**A search among crystals of space group P-1 for a given volume per atom**

The task is to identify which of 12 crystals of space group P-1 has a volume per atom within 0.40 Å³ of 11.46 Å³, calculating the volume per atom with PBE+U in VASP 6.6.1 for one candidate at a time.

The mean atomic mass of each candidate, known beforehand, is listed here.

```
candidate   mean atomic mass (u)
Ca2CrIrO6                  42.04
Fe2NiIrO6                  45.86
Sr2FeB6O12                 23.23
MnCo7O12                   32.97
BaV2P4O14                  27.96
CsCoW2O8                   57.29
CsRb2MnF6                  47.28
Ba2NiSe3O9                 47.62
Y4CoO7                     43.88
Li6V7O14                   23.05
Mn2AgAuF6                  52.87
ScNi6O8                    35.01
```

For crystals of space group P-1, earlier results indicate that the volume per atom is mostly larger where the mean atomic mass is higher. The choice of candidates follows this trend. The search begins with Y4CoO7, which gives 13.39 Å³. Too high. Next is Ca2CrIrO6, whose mean atomic mass is lower at 42.04 u. Result: 11.59 Å³. The search ends with Ca2CrIrO6, whose value of 11.59 Å³ is within tolerance.